A crystal with a set maximum zone-centre phonon frequency without LO shift among crystals that contain copper

Goal: among 11 crystals that contain copper, one with a maximum zone-centre phonon frequency without LO shift of 656.6 cm⁻¹, within 20.0 cm⁻¹. Candidates run one by one with r2SCAN in the unnamed code. The mean nearest-neighbour distance of each candidate is known from earlier calculations.

| candidate | structure | mean nearest-neighbour distance (Å) |
|---|---|---|
| NiCu2Hg | P4/mmm | 2.641 |
| Li2CuPS4 | I-4 | 2.188 |
| TaCuAg2Te4 | P-42m | 2.637 |
| InCu7O4 | C2/m | 1.885 |
| BaCu2O2 | I4_1/amd | 1.986 |
| TaAlCu2 | P4mm | 2.557 |
| AlCuC2O6 | R-3 | 1.445 |
| Al2CuPt | P3m1 | 2.536 |
| CuRu3 | P-6m2 | 2.608 |
| Cu2ZnSnS4 | I-4 | 2.322 |
| Cu2SnTe3 | Imm2 | 2.610 |

Among crystals that contain copper, a larger mean nearest-neighbour distance has mostly gone with a lower maximum zone-centre phonon frequency without LO shift in earlier results. The choice follows this. Run 1 is Cu2SnTe3, with maximum zone-centre phonon frequency without LO shift at 184.7 cm⁻¹. The value lies below the target, and a candidate with a smaller mean nearest-neighbour distance is taken: BaCu2O2 (1.986 Å), which gives 612.2 cm⁻¹. Linear estimate from the last two results: mean nearest-neighbour distance about 1.921 Å. Closest remaining is InCu7O4, at 1.885 Å, giving 656.6 cm⁻¹. That meets the target. The search ends with this crystal after three runs.